## Which of the crystals that contain zinc has the wanted band gap

Among 14 crystals that contain zinc, we looked for one with a band gap of 2.880 eV, within 0.100 eV. The band gap was calculated with PW91 in SIESTA 5.4.2, candidate by candidate. We did not relax the structures here. That had been done earlier with PBEsol.

The table below lists the known mean atomic mass of each candidate.

| candidate | structure | mean atomic mass (u) |
|---|---|---|
| ZnFe4GeO8 | F-43m | 35.0 |
| V2Zn2O7 | C2/m | 31.3 |
| MnZnAl4Te8 | C2 | 89.2 |
| Mg4ZnO5 | R-3m | 24.3 |
| Mg4ZnO5 | I4/mmm | 24.3 |
| VZn2BAs4 | I-4 | 61.5 |
| Zn3CrAs2Cl2 | Cmm2 | 58.6 |
| MgZnSiO4 | Imma | 26.0 |
| ScZnAlO4 | R3m | 28.8 |
| Mn2ZnSe4 | spinel | 70.2 |
| Zn2CdTeS2 | P3m1 | 72.5 |
| MnZnS2 | Cm | 46.1 |
| ScZnInO4 | R3m | 41.3 |
| Zn8TeS7 | P3m1 | 54.7 |

Among crystals that contain zinc, a higher mean atomic mass had mostly gone with a smaller band gap in earlier results. We used this to choose. A first calculation on MnZnAl4Te8 gave a band gap of 0.646 eV. That was too low. So a crystal with a lower mean atomic mass came next: Zn8TeS7, with 54.7 u. It gave 0.400 eV. This time the rule of thumb failed. Zn8TeS7 was further from the target. So mean atomic mass was not all that counted, and we continued. Next, Mg4ZnO5 (R-3m) was chosen for its lower mean atomic mass of 24.3 u, since the previous value was too low. It yields 3.539 eV. The linear estimate gave a mean atomic mass of about 30.7 u. V2Zn2O7, at 31.3 u, was the nearest candidate left. Its result was 2.012 eV. We drew a straight line through the last two results. It reached the target at a mean atomic mass of about 27.3 u. The closest remaining candidate was MgZnSiO4 (26.0 u). It gave 2.904 eV. The target was met by MgZnSiO4, at 2.904 eV. That took five runs in all.